Searching crystals of three elements for a target net spin moment per atom

There are 16 crystals of three elements to choose from. We want a net spin moment per atom of 0.62 μB, with a tolerance of 0.05 μB. VASP 6.6.1 computes one candidate at a time with optB88-vdW. A separate relaxation with PBE gave the crystal structures. From earlier calculations we have the following densities of states near the Fermi level.

<table>
<tr><th>candidate</th><th>structure</th><th>DOS within 0.2 eV of the Fermi level (states/eV per atom)</th></tr>
<tr><td>MnCoNi2</td><td>F-43m</td><td>1.6</td></tr>
<tr><td>TaVGe2</td><td>R-3m</td><td>1.1</td></tr>
<tr><td>FeCoNi2</td><td>F-43m</td><td>1.2</td></tr>
<tr><td>CoNi2Pd</td><td>F-43m</td><td>1.4</td></tr>
<tr><td>CrPbO3</td><td>cubic perovskite</td><td>0.6</td></tr>
<tr><td>MnAl4Ag</td><td>I4/mmm</td><td>0.4</td></tr>
<tr><td>VNiSi</td><td>half-Heusler</td><td>1.4</td></tr>
<tr><td>V3Fe3Sn2</td><td>P-6m2</td><td>0.8</td></tr>
<tr><td>Nb2Co3Ag</td><td>R-3m</td><td>1.7</td></tr>
<tr><td>TaVSe4</td><td>Cmmm</td><td>0.7</td></tr>
<tr><td>Na2CuO2</td><td>Immm</td><td>0.2</td></tr>
<tr><td>ZnCo4Pb</td><td>P-6m2</td><td>1.7</td></tr>
<tr><td>CoNiCu</td><td>Fmm2</td><td>1.3</td></tr>
<tr><td>Fe2NiPt</td><td>P2/m</td><td>0.9</td></tr>
<tr><td>ZrVH3</td><td>Cmcm</td><td>0.5</td></tr>
<tr><td>VBO3</td><td>R-3c</td><td>0.4</td></tr>
</table>

We limit the rule to crystals of three elements. For these, earlier results show that a higher density of states near the Fermi level mostly means a larger net spin moment per atom. The next candidate is chosen accordingly. Nb2Co3Ag is calculated first. Its net spin moment per atom is 0.69 μB. This is too high. So a crystal with a lower density of states near the Fermi level comes next. That is MnCoNi2, with a density of states near the Fermi level of 1.6 states/eV per atom. It gives 1.51 μB. MnCoNi2 breaks the rule of thumb. Its result moved away from the target. The density of states near the Fermi level does not settle the matter alone. We keep searching. Since the result is too high, we pick a crystal with a lower density of states near the Fermi level, namely TaVSe4 (0.7 states/eV per atom), and get 0.29 μB. The linear estimate from the last two results is a density of states near the Fermi level of about 0.9 states/eV per atom. The closest remaining candidate is Fe2NiPt, with 0.9 states/eV per atom. Its result is 1.58 μB. The last two results define a straight line. It reaches the target at a density of states near the Fermi level of roughly 0.8 states/eV per atom. The nearest candidate left is V3Fe3Sn2, at 0.8 states/eV per atom, which gives 0.65 μB. This crystal fits. The search is complete after five runs.